The goal is a work function of 5.519 eV, to within 0.030 eV, among 8 sheets that contain palladium. Candidates are calculated one after another with PBEsol in VASP.

The candidates and their mean nearest-neighbour distances, as obtained in earlier calculations:

```
candidate	mean nearest-neighbour distance (Å)
Ta2PdS6	2.391
CoPd5I2	2.677
CoPd5Cl2	2.568
Nb2PdSe6	2.517
PdBr2	2.601
Nb2PdTe6	2.704
Ta2PdSe6	2.518
CoPd5Br2	2.644
```

Earlier results for sheets that contain palladium show that those with a larger mean nearest-neighbour distance mostly have a smaller work function. This guides the choice of candidates.

CoPd5I2 comes first and gives 4.322 eV. Too low, so next comes a crystal with a smaller mean nearest-neighbour distance: Ta2PdS6, at 2.391 Å. It gives 5.516 eV. The crystal fits the target 5.519 eV. The search is finished.